The aim was to find the biaxial strain in the (001) plane for which the mean nearest-neighbour distance of Al4Sb3As (Amm2) equals 2.565 Å within 0.001 Å. All runs used PET-OMAD-S in UPET 0.3.1. Calculations are available only at the following settings: -0.8, 0, +0.8 and +1.6 %.

An initial calculation at 0 % yields 2.571 Å. Because stretching a crystal usually moves its atoms apart, a value that is too high indicates on which side the target lies. The next run was therefore made at -0.8 % and yielded 2.565 Å. With the target of 2.565 Å reproduced within the tolerance, the search is complete.